Searching crystals that contain indium for a chosen longitudinal speed of sound

We look for a crystal with a longitudinal speed of sound of 6.631 km/s within 0.100 km/s among 12 crystals that contain indium. Each candidate gets its own LDA calculation in CP2K.

Earlier calculations give the volume per atom of each candidate, as the following table lists.

| candidate | structure | volume per atom (Å³) |
|---|---|---|
| InP | wurtzite | 24.89 |
| In2TeS | Pmn2_1 | 26.81 |
| GaIn2Sb2P | I-4m2 | 28.68 |
| AlInAsP | P3m1 | 23.58 |
| GaIn3BiAs3 | Amm2 | 28.39 |
| GaIn2SbP2 | P3m1 | 25.82 |
| In2BiAs | I-42d | 31.77 |
| InS | Pnnm | 22.43 |
| AlInS3 | P6_3/mmc | 19.98 |
| Al2InP2N | I-4m2 | 17.33 |
| In2SbP | P-4m2 | 29.10 |
| AlGaIn2N4 | P-42m | 12.82 |

Among crystals that contain indium, a larger volume per atom mostly goes with a lower longitudinal speed of sound, according to earlier results. This guides our choice of candidates.

A first calculation for InS yields 3.556 km/s. The value lies below the target, so the next candidate has a smaller volume per atom: Al2InP2N at 17.33 Å³, giving 6.484 km/s. The result falls short of the target. Next comes AlGaIn2N4, whose volume per atom is smaller at 12.82 Å³, and it yields 6.676 km/s. This meets the target 6.631 km/s, so this crystal is the one we look for. The search ends after three runs.